Finding the biaxial strain in the (0001) plane that gives Bi2TeSeS (R3m) a target mean nearest-neighbour distance

For Bi2TeSeS (R3m), I want the biaxial strain in the (0001) plane that puts the mean nearest-neighbour distance at 2.952 Å, within 0.001 Å. The runs use SevenNet-l3i5+D3(BJ) in SevenNet. I could only run the calculations at -1, -0.5, 0, +0.5 and +1 %.

My first run is at 0 % and yields 2.949 Å. The last result was too low. Since stretching a crystal usually moves its atoms apart, the target lies toward +1 %, and that run gave 2.955 Å.

From a straight line through the last two points, the target should lie at about +0.50 %. The closest setting I can use is +0.5 %, and it gives 2.952 Å. That is close enough to the target of 2.952 Å, and the search ends here.